Target: a film height of 5.153 Å for InS (single layer), within 0.030 Å. The setting to vary is the share of In replaced by Ga. All runs use LDA in CP2K 2026.2. The search is limited to 0, 33.3, 50, 83.3 and 100 %. Runs cannot be made at any other setting.

At 50 %, the first calculation gives 4.879 Å.

The value is below the target. One run does not show which way to go. So a second run is made at 83.3 %, giving 4.671 Å.

A straight line through the last two runs reaches the target at about 6 %. The nearest available setting is 0 %. It gives 5.135 Å.

The target is met. The search ends here, after three runs.

All runs are collected below. The order is the order of calculation.

```
share replaced (%),height (Å)
50,4.879
83.3,4.671
0,5.135
```